**Dependence of the volume per atom of TiO2 (C2/m) on pressure**

A series of PET-OMat-S calculations with UPET was used to identify the pressure at which the volume per atom of TiO2 (C2/m) comes to 12.08 Å³, within 0.02 Å³. Calculations are available only at the following settings: 0, 2, 4 and 6 GPa.

At 0 GPa, the calculation gives 12.23 Å³. It is known that pressure lowers the volume per atom. As the value so far was too high, the search moved to 4 GPa, where the result was 11.97 Å³.

The straight line through the last two points meets the target at roughly 2.3 GPa. We therefore ran 2 GPa, the nearest available setting, and obtained 12.09 Å³. This lies within the tolerance of the target value, and the search therefore stops here.

The following table gathers the runs described above, arranged in the order in which they were made.

```
pressure (GPa)  volume per atom (Å³)
0                              12.23
4                              11.97
2                              12.09
```